We searched for the biaxial strain in its plane that brought the band gap of Sn2TeSe (single layer) to 0.898 eV, within 0.030 eV, using r2SCAN-L calculations performed with VASP 6.6.1. The grid of settings comprised -2.4, -1.2, 0, +1.2 and +2.4 % only.

The search began at 0 %, where the value was 0.770 eV. As the first result lay below the target and its dependence on the setting was not yet known, the next run was made at -2.4 %. This gave 0.395 eV. The straight line through the previous two runs crossed the target at about +0.8 %. At +1.2 %, the setting nearest to this, the value was 0.899 eV. The value was within the tolerance, and the search was complete after three runs.